## Band gap across crystals that contain gallium and choice of a crystal with the wanted value

Using GPAW with LDA+SOC, the band gap was computed candidate by candidate to find which of 11 crystals that contain gallium comes to 0.197 eV within 0.040 eV. All crystal structures were relaxed beforehand with PBE+D3(BJ).

Already available for all candidates is the mean atomic mass, as listed here.

\begin{tabular}{lr}
\hline
candidate & mean atomic mass (u) \\
\hline
GaSe (P-6m2) & 74.35 \\
GaS (R3m) & 50.89 \\
GaInSe2 (P-6m2) & 85.62 \\
GaInS2 (P-6m2) & 62.17 \\
GaSe (R3m) & 74.35 \\
Ga2TeSe (Cm) & 86.50 \\
Ga3InSe3S (P3m1) & 74.12 \\
Ga3InSe2S2 (P3m1) & 68.26 \\
GaInSe2 (P6\_3mc) & 85.62 \\
GaTe (R3m) & 98.66 \\
Al3Ga5S8 (P3m1) & 42.88 \\
\hline
\end{tabular}

Since, for crystals that contain gallium, a higher mean atomic mass has mostly been found together with a smaller band gap, this trend served as a guide for the choice.

To begin, GaSe (P-6m2) is taken, giving a band gap of 0.543 eV. As the value is above the target, Ga2TeSe is chosen next for its higher mean atomic mass of 86.50 u, and it gives 0.000 eV. Since the value falls short, a candidate with a lower mean atomic mass comes next. That is GaInSe2 (P-6m2) (85.62 u), which gives 0.173 eV. This matches 0.197 eV within the tolerance, and the search ends with this crystal.